Target for AlGaInN3 (P3m1): uniaxial stress of -7.986 GPa, tolerance 0.800 GPa. The setting varied is strain along [0001] under uniaxial stress. Calculations use PBEsol in Quantum ESPRESSO 7.5. We can compute at -2.4, -1.2, +1.2 and +2.4 %, and at no setting in between.

The first calculation, at +1.2 %, returns 3.891 GPa.
Current result: too high. Because more stretching needs more tensile stress, -2.4 % is the setting to try next. The run gives -7.767 GPa.
This is within tolerance of the target, so the search ends.